Which of the crystals of space group P-6m2 reaches the wanted density?

We calculate the density of 11 crystals of space group P-6m2 one by one with PBEsol in GPAW until one reaches 10.2 g/cm³ within 0.2 g/cm³.

Each candidate comes with a known mean atomic mass, listed below.

\begin{tabular}{lr}
\hline
candidate & mean atomic mass (u) \\
\hline
Y4As2Se3 & 82.49 \\
NbW2CN2 & 83.44 \\
Lu2Sc2Si3 & 74.87 \\
CaAlSi & 31.72 \\
YNbSN2 & 48.38 \\
Zr4AlIn & 84.45 \\
In2Ni3Au & 100.45 \\
Al2CuAg & 56.34 \\
ZnCdAsCl & 72.04 \\
LaNi4Au & 95.11 \\
ZrNi6Si4 & 50.52 \\
\hline
\end{tabular}

The choice follows a trend from earlier results for crystals of space group P-6m2: where the mean atomic mass is higher, the density is mostly higher. The first candidate is YNbSN2, and its density comes out at 5.6 g/cm³. We are below the target and move to a higher mean atomic mass: Y4As2Se3, at 82.49 u, yields 5.1 g/cm³. For Y4As2Se3, the value moves the wrong way despite its mean atomic mass. So mean atomic mass is not the only factor, and the search continues. To bring the value up, we take In2Ni3Au, a crystal with a higher mean atomic mass of 100.45 u. The result is 10.2 g/cm³. This crystal is the one the search looks for, so it ends here.